Our aim is a crystal with a gap between filled and empty levels of 0.903 eV, within 0.100 eV, among 13 point defects in crystals that contain germanium. We calculate candidates one after the other with r2SCAN in the unnamed plane-wave code.

The table shows the distance to the site's neighbours of every candidate, taken from earlier calculations.

| candidate | crystal structure | defect | mean distance to neighbours (Å) |
|---|---|---|---|
| CdAg2GeTe2Se2 | C2 | Mg-doped, cell of 32 atoms | 2.70 |
| CaTiGeO5 | C2/c | Bi-doped, cell of 32 atoms | 2.09 |
| ScGaSiGeO7 | P1 | B-doped, cell of 44 atoms | 1.48 |
| Si14GeC | P-42m | As-doped, cell of 32 atoms | 2.23 |
| GeO2 | rutile | 6.25% Se | 1.99 |
| CaGe2O5 | P-1 | 5% Se | 2.35 |
| Si7Ge | Cm | 1.59% Al | 2.43 |
| Si8Ge3Sn | Cm | B-doped, cell of 24 atoms | 2.12 |
| Sc2Ge2O7 | C2/m | S-doped, cell of 33 atoms | 2.11 |
| Cu2HgGeS4 | Pmn2_1 | P-doped, cell of 32 atoms | 2.29 |
| ZnAg2GeSe4 | I-4 | As-doped, cell of 32 atoms | 2.48 |
| CdGeAs2 | I-42d | Ga-doped, cell of 32 atoms | 2.45 |
| ZnGeN2 | Pna2_1 | Si-doped, cell of 32 atoms | 2.25 |

The search relies on earlier results for point defects in crystals that contain germanium, in which a larger distance to the site's neighbours mostly comes with a smaller gap between filled and empty levels.

First we calculate Mg-doped CdAg2GeTe2Se2 and obtain 0.000 eV.

To bring the value up, we take As-doped ZnAg2GeSe4, a crystal with a smaller distance to the site's neighbours of 2.48 Å. The result is 0.169 eV.

A linear estimate from the last two results suggests a distance to the site's neighbours of roughly 1.52 Å. The closest remaining candidate is B-doped ScGaSiGeO7, with 1.48 Å, whose calculation yielded 0.899 eV.

This crystal meets the criterion, and the search closes.